This section asks which strain along [110] under uniaxial stress gives WO3 (P-42_1m) a minimum direct gap of 1.304 eV, within 0.008 eV. Each run is a PBEsol calculation in Quantum ESPRESSO. We can run calculations at 0, +0.5, +1 and +1.5 %, and at no other settings.

A first calculation at 0 % yields 1.193 eV.
With the first run already at an end of the range and its value too low, there was just one direction left to go. Moving that way to +1 % gave 1.304 eV.
Since this lies within the tolerance, no further runs are needed.